At what biaxial strain in the (0001) plane does the density of TiSnC2 (R-3m) reach 6.76 g/cm³, within 0.02 g/cm³? Calculations with revPBE in VASP 6.6.1 are used to answer this. The settings open to calculation are restricted to -3.6, -2.4, -1.2 and 0 %.

The search begins at −3.6 %, which gives 6.88 g/cm³. It is known that stretching a crystal usually lowers its density. With the current value too high, the appropriate next setting is therefore −1.2 %, giving 6.65 g/cm³.

From the last two runs, a linear estimate puts the target at about −2.3 %. At −2.4 %, the nearest setting to this, the result is 6.77 g/cm³. This falls within the tolerance of the target, so the search ends.